A target minimum direct gap among crystals with the rock-salt structure

We're looking through 8 crystals with the rock-salt structure for a minimum direct gap of 5.29 eV, with a tolerance of 0.20 eV. The minimum direct gap of each candidate is calculated with G0W0@PBE in ABINIT as we go. For the structures, we used ones already relaxed with r2SCAN, a separate method from the one used here. For every candidate, we already know the mean atomic mass, listed here:

| candidate | mean atomic mass (u) |
|---|---|
| NaCl | 29.2 |
| CaS | 36.1 |
| NaF | 21.0 |
| SrO | 51.8 |
| NaBr | 51.4 |
| CaO | 28.0 |
| LiF | 13.0 |
| KBr | 59.5 |

Here is what guides the choice: among crystals with the rock-salt structure, a higher mean atomic mass mostly goes with a smaller minimum direct gap, going by earlier results.

We start with NaF, whose minimum direct gap comes out as 10.91 eV. The value is too high. A crystal with a higher mean atomic mass is taken next, SrO (51.8 u), and gives 5.22 eV. This is the crystal that meets 5.29 eV, and we stop.